The question is which of 8 crystals that contain indium has a band gap of 1.17 eV, to within 0.20 eV. We answer it with HSE06 calculations in VASP 6.6.1, one candidate at a time. We use crystal structures that were previously relaxed with PBEsol. Each candidate's mean atomic mass, known in advance, appears in the table below.

| candidate | structure | mean atomic mass (u) |
|---|---|---|
| Y2VInO7 | Cm | 41 |
| InAlN2 | C2/m | 42 |
| ScIn3N4 | Pm-3m | 56 |
| In4Te3S | Pm | 109 |
| NbInO4 | P2/c | 45 |
| InAlN2 | Cm | 42 |
| GaInAu2S4 | P222_1 | 88 |
| GaInAsP | R3m | 73 |

The choice follows a trend from earlier results for crystals that contain indium: those with a higher mean atomic mass mostly show a smaller band gap.

The search begins with GaInAu2S4, which yields 0.60 eV. This is too low, so we turn to a crystal with a lower mean atomic mass: GaInAsP, with 73 u, gives 0.72 eV. To bring the value up, we select NbInO4, whose mean atomic mass of 45 u is lower, and obtain 4.82 eV. Since the result is too high, the next candidate has a higher mean atomic mass. For ScIn3N4 (56 u), we obtain 1.26 eV. This crystal is the one sought, and the search ends.